SbSeI (Pnma): choosing the share of Se replaced by S to reach a target volume per atom

This section describes a search: at which share of Se replaced by S does the volume per atom of SbSeI (Pnma) come to 30.507 Å³, within 0.100 Å³? The calculations were done with PET-MAD-S 1.6+D3(BJ), using UPET 0.3.1. Keep in mind that calculations can be run only at 0, 25, 50, 75 and 100 %, so the answer has to be one of these settings.

The search begins at 100 %, with a result of 29.968 Å³. Since the first run, at the very edge of the range, fell short of the target, the search could only move one way. The run at 50 % followed and returned 30.990 Å³. A linear estimate from the last two runs puts the target near 74 %. We run at 75 %, the closest setting available, and get 30.486 Å³. This is within the tolerance, so the search ends here.

All runs from this section are summarised below, listed in the order in which they were done.

| share replaced (%) | volume per atom (Å³) |
|---|---|
| 100 | 29.968 |
| 50 | 30.990 |
| 75 | 30.486 |